Locating a crystal with a set Young's modulus among crystals that contain aluminium

Which of 9 crystals that contain aluminium has a Young's modulus of 345 GPa, within 8 GPa? Candidates are run in turn with PBEsol in VASP. Earlier calculations give the following values of formation energy for the candidates.

| candidate | formation energy (eV/atom) |
|---|---|
| Al2BSb2As (P3m1) | 0.28 |
| BeAlCo2 (Heusler) | −0.44 |
| Al2GaSbP2 (Imm2) | −0.33 |
| Al4Ni3Ru (Im-3m) | −0.69 |
| ScAl3N4 (P-43m) | −1.47 |
| AlGa2BN4 (P-42m) | −0.84 |
| HfAl2Ru3 (P-3m1) | −0.71 |
| Al2GaAs2P (Cm) | −0.43 |
| TiTaAl4 (Amm2) | −0.34 |

The choice of candidates follows a trend seen earlier for crystals that contain aluminium. Where the formation energy is higher, the Young's modulus is mostly lower. TiTaAl4 is calculated first and gives 212 GPa. Below target. The next candidate, AlGa2BN4, has a lower formation energy of −0.84 eV/atom and returns 350 GPa. That matches the target of 345 GPa, so this crystal is the one sought. The search is complete after two runs.